To find the biaxial strain in the (001) plane for which the volume per atom of Ti2Pd (I4/mmm) equals 16.36 Å³ within 0.02 Å³, we run a series of revPBE calculations in VASP. The choice is restricted to the settings -1.5, -0.75, 0, +0.75 and +1.5 %, since runs are possible at these values only.

Our first run is at 0 % and gives 16.49 Å³.

So far the value is too high. Since stretching a crystal usually gives it more volume, the next run moves to the side that this points to, with -1.5 %, and gives 16.37 Å³. With the result inside the tolerance around the target of 16.36 Å³, the search is complete.